The question addressed here is at which biaxial strain in its plane the mean nearest-neighbour distance of WMoSe2S2 (single layer) reaches 2.468 Å, within 0.001 Å. It is answered by GFN1-xTB calculations in tblite 0.8.0. The set of settings at which runs are possible is limited to 0, +0.75, +1.5 and +2.25 %.

The first run, at 0 %, gives 2.463 Å. The current value is too low. It is known that stretching a crystal usually moves its atoms apart. The search therefore moves to +1.5 %, which yields 2.473 Å. The straight line through the two most recent results meets the target at roughly +0.75 %. At +0.75 %, the nearest setting that can be used, the calculation gives 2.468 Å. The target, 2.468 Å, is thus reached within the tolerance after three runs.